We searched 12 crystals that contain magnesium for a band gap of 4.0 eV within 0.2 eV, calculating one candidate at a time with r2SCAN in GPAW. Known values of the mean atomic mass for the candidates:

| candidate | structure | mean atomic mass (u) |
|---|---|---|
| MgZnAsCl | P3m1 | 50.01 |
| MgPbSeS | Pmm2 | 85.63 |
| MgBrF | P6_3/mmc | 41.07 |
| Mg6Te5Se | Cmmm | 71.90 |
| MgHf | R-3m | 101.40 |
| MgZnCdO3 | P1 | 41.68 |
| Mg4Zn2CoNiF16 | P-1 | 27.07 |
| Mg3Sc2Al3InO12 | Cm | 26.22 |
| Mg4Ta2O9 | P-3c1 | 40.21 |
| Mg2ZnO3 | P-3m1 | 27.00 |
| MgCdHgSe3 | P3m1 | 95.70 |
| Mg3Se2S | P-3m1 | 43.82 |

Earlier results show that, for crystals that contain magnesium, the band gap is mostly smaller when the mean atomic mass is higher. This guides which candidate comes next.

The first candidate is MgCdHgSe3, with a band gap of 0.7 eV. Too low. Next is Mg3Se2S, with the lower mean atomic mass of 43.82 u, giving 2.6 eV. Since the value is too low, we pick Mg3Sc2Al3InO12 with its lower mean atomic mass (26.22 u) and obtain 4.4 eV. A linear estimate from the last two results points to a mean atomic mass near 30.13 u, so we take Mg4Zn2CoNiF16 (27.07 u), the nearest remaining, and get 2.0 eV. Below the target, hence Mg2ZnO3 next, whose mean atomic mass of 27.00 u is lower. Result: 3.9 eV. That is within tolerance. This crystal is the one looked for, and the search ends.